At which biaxial strain in the (001) plane does the mean nearest-neighbour distance of Sc3InN (Pm-3m) come to 2.4221 Å, within 0.0006 Å? Calculations with PBE, carried out in Quantum ESPRESSO 7.5, are used to answer this. Calculations can be carried out only at the following settings: -1, -0.5, 0, +0.5 and +1 %.

The first run, at 0 %, gives 2.4205 Å. It is known that stretching a crystal usually moves its atoms apart. As the value so far is too low, the next setting lies on the side this indicates, and the run at +1 % gives 2.4266 Å.

As the target lies between the results at 0 % and +1 %, a setting between them, +0.5 %, is tried next. It gives 2.4235 Å. No available setting meets the target of 2.4221 Å. The neighbouring settings 0 % and +0.5 % bracket it, yet both results fall outside the tolerance. The nearest is +0.5 %, at 2.4235 Å, and linear interpolation between the two places the target at about +0.27 %.